Using MACE with MACE-MPA-0+D3(BJ), the formation energy was computed candidate by candidate to find which of 14 crystals of space group R3m comes to −1.01 eV/atom within 0.08 eV/atom.

Below, the candidates are listed together with their mean atomic mass, which is known beforehand.

```json
[
  {"candidate": "CaZnO2", "mean atomic mass (u)": 34.36},
  {"candidate": "NiIBr", "mean atomic mass (u)": 88.50},
  {"candidate": "Mg5Zn3O8", "mean atomic mass (u)": 27.85},
  {"candidate": "Mg2Zn3Se2S3", "mean atomic mass (u)": 49.89},
  {"candidate": "GaBAs2", "mean atomic mass (u)": 57.59},
  {"candidate": "In4TeSe2S", "mean atomic mass (u)": 97.11},
  {"candidate": "Sb2TeSe2", "mean atomic mass (u)": 105.81},
  {"candidate": "VCu3Se3S", "mean atomic mass (u)": 63.82},
  {"candidate": "LiHO", "mean atomic mass (u)": 7.98},
  {"candidate": "Y3Sc4N7", "mean atomic mass (u)": 38.90},
  {"candidate": "InAgPt3O8", "mean atomic mass (u)": 71.99},
  {"candidate": "InTe", "mean atomic mass (u)": 121.21},
  {"candidate": "WSeS", "mean atomic mass (u)": 98.29},
  {"candidate": "Sn4SeS7", "mean atomic mass (u)": 64.85}
]
```

Among crystals of space group R3m, a higher mean atomic mass has mostly gone with a higher formation energy in earlier results, and the choice of candidates follows this trend. To begin, WSeS is taken, giving a formation energy of −0.76 eV/atom. Too high. A crystal with a lower mean atomic mass is chosen, In4TeSe2S (97.11 u), and gives −0.45 eV/atom. Against the expectation from the mean atomic mass, In4TeSe2S moves the result away from the target, showing that other factors matter as well. As the value is above the target, Sn4SeS7 is chosen next for its lower mean atomic mass of 64.85 u, and it gives −0.54 eV/atom. As the value is above the target, Mg2Zn3Se2S3 is chosen next for its lower mean atomic mass of 49.89 u, and it gives −1.00 eV/atom. Hence this crystal is the one being looked for, and no further candidates need to be examined.